The aim is to find the biaxial strain in the (001) plane at which PaYO4 (I4_1/amd) has a band gap of 3.01 eV, within 0.02 eV. Each run is an r2SCAN+D3(BJ) calculation in the unnamed plane-wave code. Only the settings 0, +1.5, +3 and +4.5 % are available for runs.

The first run, at 0 %, gives 3.25 eV. The value from the first run, taken at a range limit, exceeds the target. The search continues on the one open side with +3 %, which gives 3.00 eV. This meets the target: +3 % gives 3.00 eV.